The aim is to find, among 12 crystals that contain zinc, one with a band gap of 2.1 eV to within 0.1 eV. Candidates are calculated one after another using PBE in GPAW with local orbitals. Before these calculations, all structures had been relaxed using r2SCAN. The table below gives the mean atomic mass of each candidate, which is available in advance.

```
candidate            mean atomic mass (u)
CaZn2Sb2 (P-3m1)                    82.87
Mg2ZnCdSe2S2 (C2/m)                 56.06
ZnCd2TeSe2 (P3m1)                   95.96
ZnHg8Te6S3 (P31m)                  140.66
ZnCd4Se2S3 (Imm2)                   76.91
Zn4Hg5Te6S3 (P1)                   118.12
Mg7Zn2CdSe4S6 (P1)                  46.08
Zn4TeSe3 (P-43m)                    78.25
Mg3Zn2Cd5Se4S6 (P1)                 63.70
MgZn8CdSe10 (P3m1)                  72.47
Mg2ZnCdSe2S2 (Cm)                   56.06
ZnInSiN3 (Cc)                       41.72
```

Guided by earlier results for crystals that contain zinc, in which a higher mean atomic mass mostly came with a smaller band gap, the search picks its candidates accordingly. Calculation begins with ZnHg8Te6S3, which gives 0.0 eV. This is too low, so a crystal with a lower mean atomic mass comes next: Mg7Zn2CdSe4S6, whose mean atomic mass is 46.08 u. It gives 2.1 eV. In total two runs were needed to find the crystal that was looked for.